# Search among crystals of space group I-4 that contain sulfur for a target minimum direct gap

Target: a minimum direct gap of 2.85 eV, within 0.10 eV. Candidates: 13 crystals of space group I-4 that contain sulfur. Each is calculated in turn with r2SCAN in the unnamed plane-wave code. The table lists the known mean atomic mass of each candidate.

| candidate | mean atomic mass (u) |
|---|---|
| Cu2ZnSnS4 | 54.9 |
| InAg2BS4 | 58.7 |
| Li2CdSiS4 | 35.3 |
| ZrSnS4 | 56.4 |
| Na2AlGaS4 | 33.9 |
| InCu2BS4 | 47.6 |
| InAu2BS4 | 81.0 |
| ZnCuAgSiS4 | 49.1 |
| In2CuAgS4 | 66.2 |
| AlGaCu2S4 | 44.0 |
| LiAgB2S4 | 33.1 |
| LiGaSnS4 | 46.2 |
| ZnCuAgSnS4 | 60.5 |

For crystals of space group I-4 that contain sulfur, earlier results link the mean atomic mass to the minimum direct gap. A higher mean atomic mass mostly means a smaller minimum direct gap. Candidates are chosen accordingly.

Run 1: InAg2BS4. Result: 1.73 eV. Since the value is too low, InCu2BS4 follows. Its mean atomic mass of 47.6 u is lower. The calculation gives 1.58 eV. Against expectation, InCu2BS4 moved the result away from the target. The mean atomic mass does not explain everything. Since the value is too low, LiAgB2S4 follows. Its mean atomic mass of 33.1 u is lower. The calculation gives 2.83 eV. This crystal matches the target of 2.85 eV. The search is complete after three runs.